The question is at which pressure the volume per atom of Si2N2O (Cmc2_1) reaches 11.298 Å³, within 0.060 Å³. I answered it with calculations using LDA in Quantum ESPRESSO 7.5. Runs were only possible at 0, 4, 8 and 12 GPa, so the answer is limited to those points.

The first run, at 0 GPa, gives 11.740 Å³. Given that pressure lowers the volume per atom and that the result is too high, 8 GPa is next. That run returned 10.884 Å³. A straight line through the last two runs reaches the target at about 4.1 GPa. The nearest available setting is 4 GPa, which gives 11.338 Å³. With 11.338 Å³, the run at 4 GPa meets the target, and the search ends after three runs.